To identify which of 14 crystals of space group P-3m1 reaches a Debye temperature of 201 K, within 20 K, the candidates are calculated in turn with PET-OMat-S in UPET. Values of the mean nearest-neighbour distance, obtained in earlier calculations, are given for each candidate in the following table.

| candidate | mean nearest-neighbour distance (Å) |
|---|---|
| CaGa2H2 | 1.87 |
| InPdSn2 | 2.79 |
| InCu2Ag | 2.74 |
| CeAg2As2 | 2.74 |
| Zn2SnS3 | 2.63 |
| Hf2TiCN2 | 2.23 |
| ZrRu2N3 | 2.14 |
| Co2PtSi6 | 2.31 |
| NiAgSn2 | 2.66 |
| AuRhSn2 | 2.74 |
| Al2PdGe2 | 2.65 |
| CuAu2Pt3Sn6 | 2.73 |
| Fe2Co3Ge | 2.45 |
| TiCrAlC | 2.19 |

For crystals of space group P-3m1, a larger mean nearest-neighbour distance has mostly been found together with a lower Debye temperature. The next candidate is chosen on this basis.

The search starts with Fe2Co3Ge, giving 425 K.

The value lies above the target. The next candidate, InCu2Ag, has a larger mean nearest-neighbour distance (2.74 Å) and yields 195 K.

The target is met by this crystal, so no further candidates are examined.